## Finding a target ionisation energy among sheets that contain indium

An ionisation energy of 5.5 eV, within 0.1 eV, is looked for among 9 sheets that contain indium. Candidates are calculated singly with r2SCAN+D3(BJ) in the unnamed code. The band gap of each candidate, known from earlier calculations, is listed in the table below.

| candidate | form | band gap (eV) |
|---|---|---|
| InGeTe3 | 2 layers | 1.147 |
| In2SeS | 2 layers | 1.629 |
| GaIn2Se3 | 2 layers | 1.647 |
| In2Bi2Sb2Te9 | single layer | 0.512 |
| InTe | single layer | 1.953 |
| Ga3InSe4 | 2 layers | 1.795 |
| In2Se3 | 2 layers | 1.268 |
| InS | 3 layers | 1.542 |
| InSbS | 4 layers | 1.440 |

Earlier results for sheets that contain indium show that those with a larger band gap mostly have a higher ionisation energy. This was used to guide the choice of candidates.

First, GaIn2Se3 is tried, giving 5.8 eV.

Too high a value is found, so the search moves to a smaller band gap. For In2Se3, with 1.268 eV, 5.7 eV is obtained.

With the result above the target, InGeTe3 is calculated next, as its band gap of 1.147 eV is smaller. This yields 5.5 eV.

The search is complete at this point. The crystal sought is this one, found after three runs.